At which biaxial strain in the (001) plane does GaAs (zinc blende) reach a minimum direct gap of 1.03 eV, within 0.02 eV? We determine this by r2SCAN calculations with VASP. No settings other than -2, -1, 0, +1 and +2 % can be used for a run.

The first run, at 0 %, gives 0.95 eV.

The value is below the target. A single run does not show the direction, so we try -2 % next and obtain 1.03 eV. With this, the target of 1.03 eV is met within the tolerance, and the search stops.